# Minimum direct gap of Ta2Mo2O11 (R-3m) as a function of pressure

Exercise: at which pressure does the minimum direct gap of Ta2Mo2O11 (R-3m) reach 2.677 eV, within 0.010 eV? We answer this with PBE+D3(BJ) calculations in VASP 6.6.1. Consider only 0, 2, 4 and 8 GPa, since runs at any other setting are not possible here.

The run at 0 GPa returns 2.624 eV. At the outermost setting the value is too low. The remaining candidates all lie on one side, and the next is 4 GPa. This run gives 2.741 eV.

The line through the two most recent results meets the target at roughly 1.8 GPa. Rounded to an available setting, this is 2 GPa, giving 2.673 eV. The result is within the tolerance of the target value, so no further run is needed. The search took three runs.

All runs are tabulated below in the order performed.

```
pressure (GPa)	minimum direct gap (eV)
0	2.624
4	2.741
2	2.673
```